Goal: one of 16 crystals of space group Cm with a formation energy of -0.61 eV/atom, within 0.09 eV/atom. Candidates are calculated singly with MACE-MPA-0+D3(BJ) in MACE.

Earlier calculations provide the mean nearest-neighbour distance for all candidates, as follows.

| candidate | mean nearest-neighbour distance (Å) |
|---|---|
| Hg7Te5SeS | 2.7311 |
| Ti2SnPb3O9 | 2.0400 |
| GaAlP2 | 2.3574 |
| GaIn2Sb2As | 2.5957 |
| MgZnCdO3 | 2.0130 |
| Mg2TiSiO6 | 1.8380 |
| ZnCd3TeSe2S | 2.5074 |
| HfIn4Si2GeO14 | 1.8045 |
| As2Se2S | 2.4678 |
| NbReWS6 | 2.4113 |
| Sn3Se4S2 | 2.6427 |
| Ga8AsP7 | 2.3621 |
| AlGa3In2N6 | 1.9595 |
| Ga5InP6 | 2.3739 |
| Zn3In3As2PTe3 | 2.5030 |
| In3Sb3Te2SeS6 | 2.6800 |

Among crystals of space group Cm, a larger mean nearest-neighbour distance has mostly gone with a higher formation energy in earlier results, and this guides my choice.

The first candidate is NbReWS6, with a formation energy of -0.90 eV/atom. Too low, so I move to a larger mean nearest-neighbour distance and pick ZnCd3TeSe2S (2.5074 Å). The result is -0.55 eV/atom. This crystal meets the target, and I end the search.